Here is the question. Which of these 12 crystals of space group C2 has a band gap of 5.75 eV, within 0.20 eV? We calculate the band gap one candidate at a time, with r2SCAN in VASP 6.6.1.

First, the known values. Earlier calculations give each candidate's mean nearest-neighbour distance, as listed here.

| candidate | mean nearest-neighbour distance (Å) |
|---|---|
| TiSn3Se2S6 | 2.519 |
| Al3GaFe2 | 2.482 |
| Zn4Hg2Te4SeS | 2.561 |
| Al2In4Sb3As3 | 2.589 |
| Ti2SnO6 | 1.825 |
| ZrSi2O6 | 1.655 |
| YSc6GaN8 | 2.220 |
| MgZnFe2F10 | 1.916 |
| Si11C | 2.168 |
| GeSeS | 2.464 |
| Lu3Y3Ta2O14 | 2.085 |
| ZnGa4CdSe8 | 2.438 |

Earlier results give us a hint for crystals of space group C2. Those with a larger mean nearest-neighbour distance mostly have a smaller band gap. We let this guide the choice. The search begins with GeSeS. Its band gap is 0.00 eV. Too low. We move to ZrSi2O6, whose mean nearest-neighbour distance is smaller at 1.655 Å. That gives 5.88 eV. This is close enough to 5.75 eV. So this crystal is the one we wanted.